Calculations with r2SCAN in VASP 6.6.1 were run on one candidate at a time to find which of 12 crystals of space group Ccce had a lattice parameter a of 6.756 Å, within 0.040 Å. Values of mean atomic mass, available in advance for all candidates, are listed here.

\begin{tabular}{lr}
\hline
candidate & mean atomic mass (u) \\
\hline
AgSn4 & 117 \\
PdSn4 & 116 \\
PtGe4 & 97 \\
AuSi4 & 62 \\
PtPb4 & 205 \\
PtSn4 & 134 \\
NiSn4 & 107 \\
PtSi4 & 61 \\
CuSn4 & 108 \\
Ag4Au & 126 \\
Mg4Pd & 41 \\
PtSb4 & 136 \\
\hline
\end{tabular}

Among crystals of space group Ccce, a higher mean atomic mass had mostly gone with a larger lattice parameter a in earlier results, and the choice was guided by this.

The first calculation, for NiSn4, gave 6.267 Å.

The value was too low. The search moved to a higher mean atomic mass with PtSb4 (136 u), which gave 6.349 Å.

Since the last result fell short of the target, PtPb4 was tried next, as its mean atomic mass of 205 u was higher. It gave 6.755 Å.

The tolerance was met with this crystal, and the search ended.